# The density of Si2N2O (Cmc2_1) as a function of pressure

For Si2N2O (Cmc2_1), the density depends on the pressure. We look for the setting that gives 2.791 g/cm³, within 0.007 g/cm³, using PBEsol in Quantum ESPRESSO. Only a fixed set of settings can be run: 0, 1.5, 3 and 6 GPa.

Our first run is at 0 GPa. It yields 2.775 g/cm³.

Here the result is too low. Since pressure raises the density, we can tell where to look rather than guess. The next run uses 1.5 GPa, and it yields 2.810 g/cm³.

The search ends without a match. The results for 0 GPa and 1.5 GPa bracket 2.791 g/cm³, yet neither falls within the tolerance. We keep 0 GPa as the closest, at 2.775 g/cm³. A linear estimate places the target near 0.7 GPa.